For GaAlP2 (Pmc2_1), which strain along [001] under uniaxial stress brings the volume per atom to 20.14 Å³, within 0.02 Å³? Each trial is a PBEsol calculation in the unnamed plane-wave code. The available settings are -1.2, 0, +1.2 and +2.4 %. There are no runs at any other setting.

Starting point: 0 %, which gives 20.30 Å³. The value so far is too high. Since stretching a crystal usually gives it more volume, the next setting to try is −1.2 %, on the side that this points to. It gives 20.15 Å³. That is within the tolerance, so the search stops here.